Finding a target defect formation energy among point defects in crystals that contain nickel

We search 11 point defects in crystals that contain nickel for one whose defect formation energy equals 3.7 eV within 0.2 eV. Each candidate requires a calculation with r2SCAN+rVV10, carried out in the unnamed code.

The following table gives the outward shift of the neighbours of the candidates, as obtained in earlier calculations.

| candidate | crystal structure | defect | mean outward shift of neighbours (Å) |
|---|---|---|---|
| SrGa2NiPt | P4/nmm | Ni vacancy, cell of 29 atoms | -0.09 |
| NiPtSi2 | Pmc2_1 | Pt-on-Ni antisite, cell of 32 atoms | 0.07 |
| Co5NiS8 | F-43m | Ni-on-S antisite (next to 3 Co and 1 Ni), cell of 28 atoms | 0.11 |
| NiWO4 | P2/c | W-on-Ni antisite, cell of 24 atoms | -0.01 |
| Rb4Ni3Pd3S8 | C2 | Ni-on-Pd antisite (site 3 of 3), cell of 36 atoms | -0.13 |
| NiPdGe | P4/nmm | Ge vacancy, cell of 23 atoms | -0.05 |
| MnNiHO3 | Cmc2_1 | Mn vacancy, cell of 23 atoms | 0.13 |
| Al2NiRu | Heusler | Al-on-Ru antisite, cell of 32 atoms | 0.07 |
| ScNiSb | half-Heusler | Sb-on-Sc antisite, cell of 48 atoms | -0.01 |
| LiNi2P2 | I4/mmm | P vacancy, cell of 24 atoms | 0.03 |
| Ti2Al2NiCu2Ir | P-4m2 | Al-on-Ir antisite, cell of 32 atoms | 0.06 |

Earlier results for point defects in crystals that contain nickel show that those with a larger outward shift of the neighbours mostly have a higher defect formation energy. This guides the choice of the next candidate.

For the Ni vacancy in SrGa2NiPt, taken first, the result is 0.5 eV. Since the value lies below the target, the Al-on-Ir antisite in Ti2Al2NiCu2Ir follows, with its larger outward shift of the neighbours of 0.06 Å. It yields 1.9 eV. Too low. We move to a larger outward shift of the neighbours and take the Mn vacancy in MnNiHO3, whose outward shift of the neighbours is 0.13 Å. The result is 6.3 eV. The value is above the target, which points to a smaller outward shift of the neighbours. Accordingly, the Pt-on-Ni antisite in NiPtSi2 (outward shift of the neighbours 0.07 Å) is calculated and gives -0.3 eV. A linear estimate from the last two results suggests an outward shift of the neighbours of about 0.11 Å. The closest remaining candidate is the Ni-on-S antisite in Co5NiS8, at 0.11 Å, which yields 3.7 eV. This crystal is therefore the one that was sought, and the search ends here.